The question is which of 10 crystals that contain zinc has a volume per atom of 14.31 Å³, within 0.40 Å³. We calculate the volume per atom with PBEsol in VASP, one candidate at a time. Here's the mean atomic mass of each candidate, known before we start.

| candidate | mean atomic mass (u) |
|---|---|
| Mn2ZnTe3 (P-3m1) | 93.01 |
| ZnAl3Pd2Pt2 (Fmm2) | 93.67 |
| Zn5CdSe2S4 (Cm) | 60.46 |
| Zn2Hg4Te3Se2S (Pm) | 125.49 |
| Sr2ZnN2 (I4/mmm) | 53.73 |
| Ti3Zn5 (P4/mmm) | 58.81 |
| MgZn2S3 (C222_1) | 41.87 |
| ZnCoO3 (R-3) | 34.46 |
| CeZn2In3Rh (P-4m2) | 102.61 |
| Zn2GaAgO4 (P2/m) | 46.54 |

For crystals that contain zinc, the mean atomic mass and the volume per atom have mostly risen together in earlier results: a higher mean atomic mass, a larger volume per atom. That tells us where to look next. First we calculate Zn5CdSe2S4. The result is 21.08 Å³. The result is above the target, so we pick a crystal with a lower mean atomic mass, namely ZnCoO3 at 34.46 u, and get 9.32 Å³. If we draw a straight line through the last two points, the target sits at a mean atomic mass near 45.49 u. The closest remaining candidate is Zn2GaAgO4, at 46.54 u, which gives 11.26 Å³. Using a straight line through the two latest results, we'd want a mean atomic mass of about 65.53 u. Among those left, Ti3Zn5 is nearest at 58.81 u, and its result is 14.54 Å³. That meets the target of 14.31 Å³ within the tolerance, so this crystal is the answer. The search took four runs.